## Tuning the band gap of Ga2InN3 (Imm2) by thickness of a film with (010) faces

The band gap of Ga2InN3 (Imm2) is to reach 0.735 eV, within 0.010 eV, by a suitable choice of thickness of a film with (010) faces. Calculations with PBE in Quantum ESPRESSO find it. We may compute the crystal at 5, 10, 15 and 20 Å and at no other setting.

The first run, at 5 Å, gives 1.024 eV.
Too high already at the end setting: this leaves only the settings on one side. Trying 15 Å next gives 0.785 eV.
Still short of the target in the right direction, we move further to 20 Å. It yields 0.741 eV.
The result meets the target 0.735 eV within the tolerance, so no further run is needed.